Question: at which strain along [110] under uniaxial stress does the volume per atom of YS (rock salt) reach 20.444 Å³, within 0.007 Å³? We answer it with calculations using PBEsol in the unnamed plane-wave code. The available settings are -1, 0, +1 and +2 %. There are no runs at any other setting.

The first run is at 0 % and gives 20.346 Å³. The value so far is too low. Since stretching a crystal usually gives it more volume, the next setting to try is +1 %, on the side that this points to. It gives 20.392 Å³. On a straight line through the last two results, the target sits at about +2.1 %. At +2 %, the nearest setting, we get 20.447 Å³. This lies within the tolerance of the target, and the search is done.